# The shear modulus of crystals of space group Pmmm: looking for a match

Which of 11 crystals of space group Pmmm has a shear modulus of 8.9 GPa, within 2.0 GPa? We calculate the shear modulus with SevenNet-0 in SevenNet 0.13.0, one candidate at a time.

For each candidate, the volume per atom is already known from earlier calculations. The values are collected in the following table.

```
candidate    volume per atom (Å³)
TaNbO4                      12.12
Zr2SiSnO8                   11.83
Ti2SiSnO8                   10.62
TiCoRhRu                    13.49
Hf2SiSnO8                   11.54
Hf2TaNbB8                    9.61
Fe2Ni5Pd                    11.61
Fe3Co3Pb2C2                 12.05
HfTi2NbO8                   11.61
MnCoNi5Pt                   11.66
Li2MgAg                     18.15
```

For crystals of space group Pmmm, earlier results point to an opposite trend: a larger volume per atom mostly means a lower shear modulus. That trend guides our choice.

We begin with MnCoNi5Pt, which gives 57.7 GPa.

That is too high, so next we take a crystal with a larger volume per atom: TiCoRhRu, whose volume per atom is 13.49 Å³. It gives 41.8 GPa.

Drawing a straight line through the last two results, we expect the target near a volume per atom of 17.28 Å³. The closest remaining candidate is Li2MgAg, at 18.15 Å³, which gives 10.0 GPa.

This is the crystal that meets the target, found after three runs.